## The shear strain between [001] and [110] at which BaTiO3 (cubic perovskite) reaches a target band gap

For BaTiO3 (cubic perovskite), we search for the shear strain between [001] and [110] that brings the band gap to 2.05 eV. A result within 0.01 eV counts as a match. The method is r2SCAN, and the program is VASP. Only the following settings are possible for the runs: 0, +1.5, +3 and +4.5 %.

At 0 %, the first run gives 2.19 eV. The search started at one end of the range, and the result was too high. That leaves only the settings on one side. I chose +3 % for the next run. The result was 2.10 eV.

From the last two runs, a straight line puts the target near +4.7 %. We use +4.5 %, which is nearest. This gives 2.05 eV. This is within the tolerance, and the search is finished.